This search determines the biaxial strain in the (001) plane that gives FeNi3 (Pmmn) a density of 8.53 g/cm³ within 0.02 g/cm³. Each run is a PET-OMat-S calculation in UPET. No runs can be made at settings other than 0, +1, +2 and +3 %.

The search begins at +3 %, which gives 8.44 g/cm³. The last result is too low. Given that stretching a crystal usually lowers its density, the search moves to +2 %. This setting yields 8.54 g/cm³. The value falls inside the tolerance, which ends the search. An interpolation between the runs puts the exact value of 8.53 g/cm³ at about +2.10 %.